The task is to find the share of Ti replaced by Zr at which TiNiGe (half-Heusler) has a lattice parameter a of 5.86 Å, within 0.01 Å. The runs use r2SCAN in the unnamed plane-wave code. The calculations can be done at 0, 25, 50, 75 and 100 % and at no other setting.

The first run is at 25 %. It gives 5.68 Å.

A second run is needed to find the direction, since the value is too low. At 0 % it gives 5.62 Å.

The last step went the wrong way. The next run is at 50 %, on the other side. It gives 5.75 Å.

Draw a straight line through the last two results. It meets the target at roughly 92 %. Next run: 100 %, giving 5.86 Å.

The tolerance is met. The search stops here.